## Setting the density of Al2GaInO6 (R3) by varying the biaxial strain in the (0001) plane

Our question concerns Al2GaInO6 (R3): which biaxial strain in the (0001) plane yields a density of 5.620 g/cm³ within 0.009 g/cm³? We proceed by running MACE-MPA-0+D3(BJ) calculations in MACE. Since calculations could be done at -0.8, 0, +0.8 and +1.6 % only, the question must be answered among these values.

We begin at 0 % and obtain 5.677 g/cm³.

At present the result is too high. We know that stretching a crystal usually lowers its density, and this points towards +0.8 %. That setting gives 5.620 g/cm³.

This is within the tolerance, so the search ends here.